Searching crystals of space group Pmm2 for a target volume per atom

The question is which of 9 crystals of space group Pmm2 has a volume per atom of 11.47 Å³, within 0.10 Å³. The volume per atom is calculated with LDA in VASP, one candidate at a time. Below is the mean atomic mass of each candidate, known before the search.

\begin{tabular}{lr}
\hline
candidate & mean atomic mass (u) \\
\hline
KLaTi2O6 & 37 \\
AuPd3 & 129 \\
Co3Pd & 71 \\
Ga4AsN3 & 49 \\
NbAlPb2O6 & 63 \\
ZrTa3Si4 & 93 \\
YSc2InN4 & 44 \\
TiMoSi2 & 50 \\
Cu3Pd3Sb2 & 94 \\
\hline
\end{tabular}

Earlier results for crystals of space group Pmm2 show a trend. Those with a higher mean atomic mass mostly have a larger volume per atom. This trend guides the choice of candidates.

The first crystal tried is Ga4AsN3, with a volume per atom of 13.27 Å³. This lies above the target. Next is KLaTi2O6, whose mean atomic mass is lower, at 37 u. Its result is 11.49 Å³. This crystal meets the target. No further candidates were checked.